### Adjusting pressure to reach a target lattice parameter a in GeS (rock salt)

We want the pressure at which GeS (rock salt) has a lattice parameter a of 5.2770 Å, with a tolerance of 0.0100 Å. Each run is an SCAN calculation in GPAW. Only the following settings can be used in a run: 0, 5, 10 and 15 GPa.

The first run, at 0 GPa, gives 5.3856 Å. At this point the result is too high. It is known that pressure usually shortens the lattice parameters. Applying this, the next setting is 10 GPa, and the run gives 5.1852 Å. The linear estimate from the last two runs is about 5.4 GPa. At 5 GPa, the nearest available setting, the result is 5.2738 Å. The result meets the target of 5.2770 Å within the tolerance. The search stops here.